At what biaxial strain in the (0001) plane does CaHfAs2 (R-3m) attain a strain normal to the plane of 0.4 %, to within 0.1 %? Calculations with PBEsol in VASP are used to answer this. Calculations are available only at the following settings: -1, -0.5, +0.5 and +1 %.

The initial setting is -1 %. This gives 0.9 %. The result up to this point is too high. Given that a crystal that is stretched in a plane usually gets thinner across it, the setting +0.5 % is examined next. It gives -0.4 %.

A straight line through the last two results reaches the target at about -0.42 %. The nearest available setting, -0.5 %, gives 0.4 %. This agrees with the target of 0.4 % within the tolerance, and the search ends after three runs.